Goal: find which of 11 crystals that contain boron has an elastic constant C12 of 115 GPa, within 5 GPa. We calculate the elastic constant C12 one candidate at a time with PBEsol in the unnamed plane-wave code. Earlier calculations give the volume per atom for each candidate, listed in the table below.

```
candidate      structure  volume per atom (Å³)
GaB2SbAs2           P3m1                17.897
CaB3C3               R3m                 9.916
AlB2Sb2As           P3m1                19.560
NbVBC                R3m                10.330
Ti2InB          P6_3/mmc                15.799
TiVB2             P4/mmm                10.350
ZrVB2             P4/mmm                11.929
Nb2B           CdI2 type                14.355
CaPt6B2           P6/mmm                16.071
Sc3Al3In5BN12       P31m                12.841
LiAgB2Te4            I-4                23.071
```

Among crystals that contain boron, a larger volume per atom mostly goes with a lower elastic constant C12, according to earlier results. The search uses this to pick candidates.

1. Starting candidate Ti2InB. Result: 77 GPa.
2. Since the value is too low, we try Sc3Al3In5BN12, which has a smaller volume per atom (12.841 Å³). Result: 117 GPa.

That matches 115 GPa, and the search ends with this crystal after two runs.